We search for the biaxial strain in the (001) plane that brings the volume per atom of Al2B3N5 (C2) to 7.9 Å³ within 0.1 Å³, using PBEsol in VASP. We can run calculations only at -3, -1.5, 0, +1.5 and +3 %.

We start at -1.5 % and obtain 7.4 Å³. The current result is too low, and stretching a crystal usually gives it more volume. The search therefore tries 0 % next and obtains 7.5 Å³.

That moves toward the target but falls short, so we continue to +3 % and get 7.9 Å³. This lies within the tolerance around the target of 7.9 Å³, so the search stops after three runs.